This search goes through 11 crystals of space group P6_3/m one at a time, calculating the shear modulus with PET-MAD-S 1.6 in UPET, until one reaches 122.2 GPa within 2.0 GPa. From earlier work, the mean nearest-neighbour distance of each candidate is as follows.

\begin{tabular}{lr}
\hline
candidate & mean nearest-neighbour distance (Å) \\
\hline
Ge3Sb4 & 2.698 \\
Nb3S4 & 2.487 \\
Ti3S4 & 2.427 \\
Ge3N4 & 1.832 \\
Sc3Ru2 & 2.649 \\
BaMo3Te3 & 2.869 \\
Si3As3N & 2.012 \\
Hf3Ru2 & 2.615 \\
Nb3Te4 & 2.804 \\
Ti4Al3 & 2.720 \\
Si3N4 & 1.732 \\
\hline
\end{tabular}

The choice is steered by earlier results for crystals of space group P6_3/m, in which mean nearest-neighbour distance and shear modulus mostly move in opposite directions, a larger mean nearest-neighbour distance going with a lower shear modulus.

First up is Ge3N4, which gives 81.2 GPa.

Below target, hence a candidate with a smaller mean nearest-neighbour distance: Si3N4, with 1.732 Å, giving 122.7 GPa.

This crystal is the one sought, and the search ends.